Which of 11 crystals that contain vanadium has a formation energy of −2.8287 eV/atom, to within 0.0800 eV/atom? Candidates are calculated one after another with PBEsol in VASP.

For each candidate, the volume per atom is available from earlier work and appears in the table below.

<table>
<tr><th>candidate</th><th>structure</th><th>volume per atom (Å³)</th></tr>
<tr><td>K2Li8NbVO10</td><td>P1</td><td>10.59</td></tr>
<tr><td>VMnSbAs</td><td>P3m1</td><td>17.01</td></tr>
<tr><td>Zr3VRuMoSi3</td><td>Pm</td><td>15.99</td></tr>
<tr><td>NbVTe4</td><td>Cmmm</td><td>26.10</td></tr>
<tr><td>VGe2B</td><td>P3m1</td><td>14.72</td></tr>
<tr><td>TaNb2VAs2P2</td><td>Pmn2_1</td><td>15.70</td></tr>
<tr><td>TaVSb2O10</td><td>Cm</td><td>13.24</td></tr>
<tr><td>VPb2BiO6</td><td>P4/mmm</td><td>14.04</td></tr>
<tr><td>Nb2VC3</td><td>Immm</td><td>10.33</td></tr>
<tr><td>HfTiV2O8</td><td>P1</td><td>10.32</td></tr>
<tr><td>VAgO3</td><td>Fd-3m</td><td>11.95</td></tr>
</table>

Earlier results for crystals that contain vanadium show that those with a larger volume per atom mostly have a higher formation energy. This trend guides the choice of the next candidate. The first candidate is TaNb2VAs2P2, whose formation energy comes out as −0.8327 eV/atom. Too high, so HfTiV2O8 is tried next, with a smaller volume per atom of 10.32 Å³. Its result is −2.8753 eV/atom. This lies within the tolerance around the target of −2.8287 eV/atom, so this crystal is the one sought. The search required two runs.